The aim is to find the biaxial strain in the (0001) plane at which the volume per atom of HfReSe2S2 (P3m1) reaches 22.13 Å³, to within 0.08 Å³. This is answered with rev-vdW-DF2 calculations in CP2K. The set of permitted settings is limited to -1.5, 0, +1.5 and +3 %, and any run must use one of these.

The search begins at 0 %, where the value is 21.05 Å³.

It is known that stretching a crystal usually gives it more volume. With the present value too low, the search therefore moves to +1.5 %, which returns 21.60 Å³.

On a linear estimate from the two most recent runs, the target lies near +2.9 %. A run at +3 %, the nearest available setting, gives 22.12 Å³.

This is within tolerance of the target, so the search ends here.